For Mg2TeS (P3m1), the biaxial strain in the (11-20) plane was sought at which the mean nearest-neighbour distance equalled 2.5636 Å to within 0.0020 Å. The mean nearest-neighbour distance was calculated with PBE using VASP 6.6.1. Only the settings -2.4, -1.2, 0, +1.2 and +2.4 % were accessible to the calculations.

The search began at 0 %, where the result was 2.5540 Å. The current value was too low, and because stretching a crystal usually moves its atoms apart, the search turned to the side this implied. At +2.4 % the result was 2.5751 Å. A linear estimate put the target at approximately +1.1 %. The closest setting that could be used was +1.2 %, where the result was 2.5640 Å. The search was completed at +1.2 %, where the value of 2.5640 Å met the target.